Among 12 films that contain silicon, we want one whose minimum direct gap is 3.2 eV, within 0.1 eV. The minimum direct gap comes from PBEsol calculations in VASP, one crystal at a time. Earlier calculations provide one more number per candidate, the mean nearest-neighbour distance. See the table.

```
candidate        crystal structure                   film  mean nearest-neighbour distance (Å)
ZrSiSO3(110)                     –  9 Å, S at the surface                                 1.80
HfSiC2(11-20)                  R3m                 11.5 Å                                 1.93
BSi2As(110)                  I-42d                  3.6 Å                                 2.00
MgSiO3(001)                   C2/m                 11.0 Å                                 1.70
Zr3Si3S4O8(001)                  –  8 Å, S at the surface                                 1.84
SiN2(001)                     Pa-3                  6.7 Å                                 1.59
Cu2SiSeS2(010)                Imm2                  5.5 Å                                 2.17
ZnSi2SnO6(001)                C2/c                 10.2 Å                                 1.70
Si2GeC(100)                 Pmn2_1                  6.8 Å                                 1.98
MgSiN2(010)                 Pna2_1                  6.5 Å                                 1.77
Ga2SiGeO7(010)                  Cm                  4.1 Å                                 1.76
Mg2Si(111)            antifluorite                  7.3 Å                                 2.70
```

Among films that contain silicon, the minimum direct gap is mostly smaller where the mean nearest-neighbour distance is larger. This is known from earlier results. We choose candidates with it in mind.

The first candidate is BSi2As(110). The calculation gives 0.5 eV. Too low. We move to a smaller mean nearest-neighbour distance and choose SiN2(001), whose mean nearest-neighbour distance is 1.59 Å. The result is 3.2 eV. This is the crystal we were looking for.